Calculations with PBEsol in VASP are used to identify the strain along [11-20] under uniaxial stress that brings the volume per atom of Al10WMo (P312) to 15.346 Å³, within 0.010 Å³. Results can be obtained at -1, 0, +1 and +2 %, and at no other settings.

The search begins at 0 %, where the result is 15.162 Å³.

It is known that stretching a crystal usually gives it more volume. As the value at this stage is too low, the search proceeds to +2 %, which gives 15.345 Å³.

This value lies within the tolerance, and the search concludes.